Calculations with PBEsol in VASP 6.6.1 are used to find the pressure at which SnPb3S4 (Cmmm) has a mean nearest-neighbour distance of 2.83 Å, to within 0.01 Å. At settings other than 0, 2, 4 and 6 GPa, no runs could be done.

A first run at 4 GPa results in 2.85 Å. Up to this point the value was too high. It is known that pressure usually brings the atoms closer together, so the search moved to 6 GPa and obtained 2.83 Å. The result lies close enough to 2.83 Å to count as a match, and the search stopped here.